### Searching crystals of four elements for a target volume per atom

The task is to find which of 9 crystals of four elements has a volume per atom of 12.698 Å³, within 0.600 Å³. The volume per atom is computed with MACE-MPA-0 in MACE 0.3.16, one candidate at a time. The table below gives the known mean atomic mass of each candidate.

| candidate | structure | mean atomic mass (u) |
|---|---|---|
| Li4SiCO6 | C2 | 14 |
| Mg2In2HgPb | Pm | 114 |
| ZrTaVSi6 | P2 | 55 |
| Zr2HfSnO8 | Pmm2 | 51 |
| Sr2CaWO6 | P2_1/c | 50 |
| RbYHf2O6 | P4/mmm | 63 |
| Zn4Te2SeS | Pmm2 | 78 |
| Sc2Al2As3N | I4/mmm | 48 |
| ReMoSbS2 | Pm | 94 |

For crystals of four elements, previous results indicate that the volume per atom mostly rises with the mean atomic mass: a higher mean atomic mass tends to mean a larger volume per atom. The choice of candidate follows this trend.

We start with Zn4Te2SeS. It gives 25.812 Å³. Since the value is too high, the next choice is Sc2Al2As3N, whose mean atomic mass of 48 u is lower. It yields 18.027 Å³. To bring the value down toward the target, we try a lower mean atomic mass. Li4SiCO6, at 14 u, gives 10.632 Å³. Result of the search: no match. The values computed so far, read against the search rule, place the required mean atomic mass between 14 u and 48 u. None of the candidates we have not yet tried lies in that range. The value for Li4SiCO6, 10.632 Å³, was the closest.